The mean nearest-neighbour distance of InP (wurtzite) should come to 2.565 Å, within 0.002 Å. Calculations in tblite with GFN1-xTB show at which biaxial strain in the (11-20) plane this happens. Runs are possible only at -3, -2, -1 and 0 %.

A run at 0 % opens the search with 2.588 Å. With the value too high, the search turns to -1 %, because stretching a crystal usually moves its atoms apart. The run gives 2.576 Å. By a straight line through the two latest runs, the target falls at about -1.9 %. The closest setting, -2 %, yields 2.564 Å. This meets the target of 2.565 Å within the tolerance, and the search stops.